Among 11 crystals with the rock-salt structure, one is to be found whose Young's modulus equals 409.7 GPa within a tolerance of 20.0 GPa. The candidates are calculated one after another, with WC in Quantum ESPRESSO.

For each candidate, the volume per atom has been calculated previously. These values are collected in the table.

| candidate | volume per atom (Å³) |
|---|---|
| GeSe | 21.589 |
| ScS | 17.125 |
| NbC | 11.074 |
| YSb | 28.656 |
| GaN | 9.470 |
| VC | 8.775 |
| ScN | 11.177 |
| CsCl | 41.322 |
| PbSe | 28.399 |
| TaC | 11.009 |
| VSe | 17.754 |

Among crystals with the rock-salt structure, a larger volume per atom has mostly been found to go with a lower Young's modulus. The choice of candidates is guided accordingly. VC is calculated first. The result is 551.2 GPa. A value above the target calls for a crystal with a larger volume per atom. The choice falls on ScS (17.125 Å³), which yields 152.0 GPa. From a linear estimate based on the last two results, the target should be met at a volume per atom near 11.735 Å³. The closest candidate left is ScN, with 11.177 Å³, for which 397.1 GPa is obtained. This result is within the tolerance of the target, so the search among the crystals is complete.